# Which of the crystals of four elements has the wanted formation energy

The question is which of 9 crystals of four elements has a formation energy of -0.40 eV/atom to within 0.10 eV/atom. The formation energy is obtained candidate by candidate from PBEsol calculations in VASP 6.6.1.

For reference, the table lists the volume per atom of each candidate, taken from earlier calculations.

| candidate | volume per atom (Å³) |
|---|---|
| Zn3AgSbO6 (R-3c) | 12.353 |
| MnCu2SiS4 (Pmn2_1) | 17.822 |
| HfTi2SiO8 (Pm) | 10.226 |
| HgPb5Te5S (Cm) | 38.033 |
| Ca2AlBiO6 (Fm-3m) | 12.045 |
| CaTa2Bi2O9 (I4/mmm) | 13.195 |
| Ni2Cu3AgSn2 (Pm) | 14.029 |
| Ba3Ta2PbO9 (P-3m1) | 15.742 |
| Ba2SrTi3O9 (P4/mmm) | 12.375 |

Since earlier results for crystals of four elements show that a larger volume per atom mostly comes with a higher formation energy, we choose the next candidate with this in mind.

The search starts with CaTa2Bi2O9, for which the result is -2.44 eV/atom. That is too low, so the next candidate should have a larger volume per atom: MnCu2SiS4, with 17.822 Å³, which gives -0.52 eV/atom. As this falls short, the next choice is HgPb5Te5S, whose volume per atom of 38.033 Å³ is larger, and its result is -0.23 eV/atom. After three runs, the search stops without finding the crystal it was meant to find. The rule behind the search and the values obtained so far place the wanted volume per atom between 17.822 Å³ and 38.033 Å³, but no remaining candidate has a volume per atom in that range. Of the crystals computed, MnCu2SiS4 came closest, with -0.52 eV/atom.